This part of the work searches over biaxial strain in the (001) plane for TaIr3 (Cu3Au type) until its density matches 20.76 g/cm³ to within 0.03 g/cm³, using r2SCAN calculations in VASP 6.6.1. Runs are only possible at 0, +0.75, +1.5 and +2.25 %.

The first run, at 0 %, gives 21.13 g/cm³. So far the result is too high. Since stretching a crystal usually lowers its density, we moved to +0.75 % next, and that gave 20.94 g/cm³.

A linear estimate from the last two runs points to about +1.46 %. The nearest available setting is +1.5 %, and it gives 20.76 g/cm³. This is close enough to the target of 20.76 g/cm³, and we stop after three runs.